# Which of the point defects in crystals that contain aluminium has the wanted substitution energy

Here's a search through 14 point defects in crystals that contain aluminium for a substitution energy of 0.6 eV (tolerance 0.1 eV). Each substitution energy is a PBEsol calculation in VASP, done one candidate at a time.

These are the change in volume per atom values from earlier calculations, one per candidate:

```
candidate   crystal structure                      defect  change in volume (%)
ScAlBi2O6                 R-3  Sn-doped, cell of 40 atoms                  -0.4
Al2CuRh                P4/mmm  Hg-doped, cell of 32 atoms                   1.6
Al4In2As5P               P3m1  Zn-doped, cell of 36 atoms                   0.0
Al5CuWMo               P4/mmm  Cr-doped, cell of 32 atoms                  -0.7
MgAl2Cu                  Cmcm  Au-doped, cell of 32 atoms                   1.3
Al2GaIn2N5                R3m  Pb-doped, cell of 30 atoms                   1.5
Ti2Al9W                P4/mmm  Ge-doped, cell of 24 atoms                   0.0
LiAl4Cu3O8                 C2  Zn-doped, cell of 32 atoms                   0.4
InAlSb2                 I-42d  Sn-doped, cell of 32 atoms                   0.0
AlInP2                  P-4m2  Ga-doped, cell of 32 atoms                   0.0
Al5Ni2               P6_3/mmc  Fe-doped, cell of 28 atoms                  -0.2
Al4BSbAs4                  Cm  Be-doped, cell of 30 atoms                  -2.4
NbAlWC                 P6_3mc  Cd-doped, cell of 32 atoms                   1.2
Al6Cu2Ru                P-3m1  Mn-doped, cell of 36 atoms                   0.3
```

What helps here is that, in earlier results for point defects in crystals that contain aluminium, a larger change in volume per atom has mostly come with a higher substitution energy. So the change in volume per atom can guide which one to check. First up: Cr-doped Al5CuWMo, with a substitution energy of 0.3 eV. That's too low, so next is a crystal with a larger change in volume per atom: Sn-doped ScAlBi2O6, at -0.4 %. It gives 0.6 eV. It's within the tolerance, so this is the one. Total: two runs.